Mo (bcc): finding the share of Mo replaced by W that gives a wanted mean nearest-neighbour distance

We looked for the share of Mo replaced by W at which the mean nearest-neighbour distance of Mo (bcc) comes to 2.7394 Å, allowing a tolerance of 0.0010 Å. Each run used PW91 in GPAW 26.7.0. Bear in mind that we can only look at 0, 25, 50, 75 and 100 %, since those are the settings for which runs can be done here.

A first calculation at 0 % yields 2.7366 Å. The first run sat at one end of the available settings and its value came out too low. That leaves only the settings on one side, so the next run uses 25 %, which gives 2.7415 Å. The search ends without a match. Settings 0 % and 25 % sit next to each other and bracket the target of 2.7394 Å, yet both miss it by more than the tolerance. Of the two, 25 % comes closest at 2.7415 Å, and linear interpolation puts the target at roughly 14 %.